The question here is which biaxial strain in the (100) plane gives Mg2AgSn2 (I4_1/amd) a density of 5.381 g/cm³, to within 0.005 g/cm³. Calculations with SevenNet-l3i5, run in SevenNet 0.13.0, are used to answer it. The possible settings for a run are limited to 0, +0.75, +1.5 and +2.25 %, so the answer has to be found among these values.

Starting at 0 %, the result is 5.473 g/cm³.
The value so far is too high. Since stretching a crystal usually lowers its density, the next run moves to +0.75 %, which gives 5.443 g/cm³.
A straight line through the last two runs reaches the target at about +2.30 %. The nearest available setting is +2.25 %, which gives 5.379 g/cm³.
This value satisfies the tolerance, so the protocol stops at this point.